We determine the strain along [010] under uniaxial stress at which the volume per atom of TiGe2 (Fddd) reaches 15.539 Å³ to within 0.040 Å³, using PET-MAD-S 1.6 calculations in UPET. The search is restricted to the discrete settings -3, -1.5, 0, +1.5 and +3 %.

The first calculation, at 0 %, gives 15.931 Å³. The result to date is too high. It is established that stretching a crystal usually gives it more volume, so the search continues with -1.5 %, for which a value of 15.725 Å³ is obtained.

From a linear estimate through the last two points, the target should lie at roughly -2.9 %. At -3 %, the closest available setting, we obtain 15.528 Å³. Agreement with 15.539 Å³ is thus achieved within the tolerance, concluding the search after three runs.